**Search for a specified shear modulus in crystals that contain niobium**

This section identifies which of 13 crystals that contain niobium reaches a shear modulus of 120 GPa to within 6 GPa. Each candidate is calculated in turn with PET-OMat-S in UPET. Earlier calculations provide the formation energy of each candidate, listed as follows.

| candidate | formation energy (eV/atom) |
|---|---|
| Nb2CrN3 (I4/mmm) | -0.768 |
| TaNbRh6 (P4/mmm) | -0.557 |
| NbCr2Ga (Ama2) | 0.016 |
| TaNbTe8 (P422) | -0.299 |
| Hf4Nb2C3N3 (Pm) | -1.286 |
| TaNbVC3 (C2/m) | -0.520 |
| Ta2NbP3 (P-3m1) | -0.472 |
| ScNbFe4 (P-6m2) | -0.187 |
| Nb8GaNi2Si (P422) | -0.267 |
| TaNbCo4 (R-3m) | -0.189 |
| TaNb3Si8 (C222) | -0.530 |
| NbMo5N6 (P-3m1) | -0.559 |
| Ta2NbVN4 (Pmm2) | -1.160 |

The choice of candidates follows a trend from earlier results for crystals that contain niobium: a higher formation energy mostly comes with a lower shear modulus.

As the first candidate, ScNbFe4 has a shear modulus of 62 GPa. Being below the target, the result calls for a lower formation energy. The next candidate, TaNb3Si8 at -0.530 eV/atom, gives 124 GPa. The search is thus complete after two runs, with this crystal as the result.